### Which of the films that contain germanium has the wanted work function

This search goes through 13 films that contain germanium to find a work function of 4.153 eV, within 0.040 eV. We calculate the work function with PBEsol in GPAW for one crystal at a time. For each candidate, the mean nearest-neighbour distance is already known from earlier calculations:

| candidate | crystal structure | film | mean nearest-neighbour distance (Å) |
|---|---|---|---|
| HfNiGe2(100) | Pmn2_1 | 3.9 Å | 2.4027 |
| TaGe2(001) | Fddd | 11.1 Å | 2.5945 |
| TiGe2(001) | Fddd | 6.6 Å | 2.6395 |
| W3Si4Ge2(001) | C2/m | 9.0 Å | 2.5421 |
| Ti2WGe6(001) | C222 | 20.1 Å | 2.6091 |
| W3Mo3Si2Ge4(10-10) | – | 8 Å, Si at the surface | 2.4918 |
| WSiGe(110) | I4mm | 18.4 Å | 2.5784 |
| SrGe2(11-20) | CdI2 type | 8.2 Å | 2.7602 |
| NiRuGe4(11-20) | R-3m | 4.1 Å | 2.4109 |
| Fe5Ge3Sn2(10-10) | – | 7 Å, Sn at the surface | 2.4332 |
| GeC(001) | rock salt | 19.5 Å | 2.1442 |
| Ca5Ge2C3O5(100) | – | 9 Å, Ge at the surface | 1.7693 |
| BaGe2(110) | I4_1/amd | 6.7 Å | 2.7479 |

Among films that contain germanium, a larger mean nearest-neighbour distance mostly goes with a smaller work function, as earlier results show. The search uses this to choose its candidates.

1. Starting with HfNiGe2(100), we find a work function of 4.806 eV.
2. Too high, so we pick a crystal with a larger mean nearest-neighbour distance, namely SrGe2(11-20) at 2.7602 Å. It yields 3.591 eV.
3. A linear estimate from the last two results points to a mean nearest-neighbour distance near 2.5948 Å. The closest remaining candidate is TaGe2(001) (2.5945 Å), which yields 4.500 eV.
4. A straight line through the last two results puts the target at a mean nearest-neighbour distance of about 2.6578 Å. Among the crystals left, TiGe2(001) comes nearest with 2.6395 Å, and it gives 4.142 eV.

This value meets the target of 4.153 eV, so the search has found its crystal.